At which strain along [010] under uniaxial stress does the density of SrSnO3 (Pnma) come to 6.098 g/cm³, within 0.004 g/cm³? We answer this with PBE runs in Quantum ESPRESSO 7.5. We can run the calculations only at -1, 0, +1 and +2 %.

The run at +1 % gives 6.122 g/cm³.
We know that stretching a crystal usually lowers its density. With the value too high, the next setting is +2 %, and it returns 6.096 g/cm³.
That is within the tolerance. The search takes two runs in total.